Among 14 crystals that contain scandium, I looked for one with an effective electron mass of 0.27 mₑ to within 0.02 mₑ, running LDA in CP2K on one candidate after the other. These runs start from structures that had already been relaxed with PBEsol.

Here is the band gap of each candidate, taken from earlier calculations:

```
candidate,band gap (eV)
Sc3GaIn2N6 (Cm),2.0
Y2ScAlO6 (R-3),4.3
ScGa3In2N6 (P31m),1.5
Sc3Al2InN6 (Cm),1.8
KSc2AgO4 (C2/m),2.3
Sc2Al3GaN6 (Cm),3.2
Sc3In2N5 (C2/m),1.3
YSc2Al3N6 (C2),0.7
YSc2InN4 (I-4m2),0.6
ScIn2B3N6 (P31m),1.7
Y3Sc2GaN6 (Cm),0.3
ScGa3O6 (R3),3.2
ScAl2B2N5 (R3m),2.3
Sc2InN3 (I4/mmm),0.4
```

For crystals that contain scandium, earlier results link a larger band gap to a larger effective electron mass in most cases. This is used to pick the next candidate. Starting with Sc3Al2InN6, the calculated effective electron mass is 0.69 mₑ. The last result lies above the target. Going to a smaller band gap, the choice is YSc2Al3N6 with 0.7 eV, giving 0.34 mₑ. The result is above the target, so I moved to a crystal with a smaller band gap, namely YSc2InN4 at 0.6 eV. It gives 0.27 mₑ. That result is within the tolerance of the target, so this is the crystal the search was after.